Calculations with PBEsol in VASP determine the share of Ga replaced by Al at which the mean nearest-neighbour distance of Ga5Sb4As (Cm) comes to 2.5886 Å, within 0.0009 Å. Calculations are available only at 0, 20, 60, 80 and 100 %.

Starting at 100 % gives 2.5904 Å. The first run used an extreme setting and gave a value that is too high, which leaves settings on one side only. The next is 80 %, giving 2.5881 Å. This meets the target within the tolerance, and no further runs are needed.